I wanted one of 11 crystals that contain oxygen with a band gap of 4.3 eV, within 0.1 eV. The candidates were calculated one by one with r2SCAN+D3(BJ)-ATM in the unnamed code. These are the formation energy values from earlier calculations, one per candidate:

```
candidate  structure  formation energy (eV/atom)
ScAlO3          R-3c                      −3.524
La2ScInO6     P2_1/c                      −3.357
CeSnO4        P4/mmm                      −2.564
SnO2          P3_221                      −1.474
Te2H3C4NO        P-1                      −0.001
LaAlO3          R-3c                      −3.666
Ba2ZrTiO6      Fm-3m                      −3.549
H3Se2C4NO        P-1                      −0.100
CeSnO4        P4/nmm                      −2.611
H3C4S2NO         P-1                      −0.205
Ba2NbGaO6     P4/mmm                      −2.945
```

Earlier results for crystals that contain oxygen show that a higher formation energy mostly goes with a smaller band gap, so that's a useful guide for picking the next candidate.

The first candidate is Ba2ZrTiO6, and its band gap comes out at 2.8 eV. That's too low, so next is a crystal with a lower formation energy: LaAlO3, at −3.666 eV/atom. It gives 4.4 eV. This crystal fits 4.3 eV, which means the search is over after two runs.